In this section, the pressure was sought at which the density of Nb (bcc) reached 8.89 g/cm³ to within 0.01 g/cm³. The runs were made with PBEsol in VASP. Calculations could be performed at 0, 1.5, 3 and 6 GPa, and at these settings alone.

At 6 GPa, the first calculation yielded 9.09 g/cm³. So far the result had been too high. It is known that pressure raises the density. The search therefore moved to 1.5 GPa, and this gave 8.89 g/cm³. With this value inside the tolerance, the search was complete after two runs.